**Finding a target lattice parameter c among crystals with the rutile structure**

Question: which of 11 crystals with the rutile structure reaches a lattice parameter c of 2.71 Å, within 0.02 Å? Candidates are taken one by one and calculated with revPBE in SIESTA 5.4.2. For every candidate the mean atomic mass is known in advance. It is given in the table below.

```json
[
  {"candidate": "SnO2", "mean atomic mass (u)": 50.2},
  {"candidate": "IrO2", "mean atomic mass (u)": 74.7},
  {"candidate": "WO2", "mean atomic mass (u)": 71.9},
  {"candidate": "NbO2", "mean atomic mass (u)": 41.6},
  {"candidate": "Ti2N", "mean atomic mass (u)": 36.6},
  {"candidate": "Hf2N", "mean atomic mass (u)": 123.7},
  {"candidate": "HfO2", "mean atomic mass (u)": 70.2},
  {"candidate": "TiO2", "mean atomic mass (u)": 26.6},
  {"candidate": "SiO2", "mean atomic mass (u)": 20.0},
  {"candidate": "IrSe2", "mean atomic mass (u)": 116.7},
  {"candidate": "ZrO2", "mean atomic mass (u)": 41.1}
]
```

To choose among the candidates, we use what earlier results show for crystals with the rutile structure: a higher mean atomic mass mostly comes with a larger lattice parameter c.

We start with ZrO2. Its lattice parameter c comes out as 3.28 Å. Since the value lies above the target, we take SiO2, whose mean atomic mass is lower at 20.0 u. Its result is 2.71 Å. This crystal is the one that was looked for, so the search stops here.